### Crystals that contain silver: finding a match for a target minimum direct gap

Out of 10 crystals that contain silver, which one has a minimum direct gap of 2.672 eV, within 0.090 eV? We calculate minimum direct gap one candidate at a time with r2SCAN in VASP.

Let's start from what we have: the formation energy of every candidate, known from earlier calculations.

| candidate | formation energy (eV/atom) |
|---|---|
| AgGeBO4 (I-4) | -1.7236 |
| MgAg2C2O6 (R-3) | -1.4754 |
| Ga3AgAs2Te2 (P-4m2) | -0.3629 |
| Mg2GaAgS4 (Pmn2_1) | -1.1509 |
| AgBr (zinc blende) | -0.5110 |
| ZnAg2GeSe2S2 (Fmm2) | -0.4086 |
| BaAgAs (P6_3/mmc) | -0.9523 |
| AgHgSbS3 (Cc) | -0.2356 |
| CuAgSb2O4 (Pmn2_1) | -0.8680 |
| SrAg2Te2 (P-3m1) | -0.8662 |

In crystals that contain silver, the trend from earlier results is that the minimum direct gap is mostly smaller where the formation energy is higher. We'll let that guide the choice. First up is BaAgAs: 0.330 eV. Since the result is below the target, we pick AgGeBO4 with its lower formation energy of -1.7236 eV/atom. That gives 2.619 eV. We can stop here. AgGeBO4 has 2.619 eV, which meets the target of 2.672 eV, after two runs.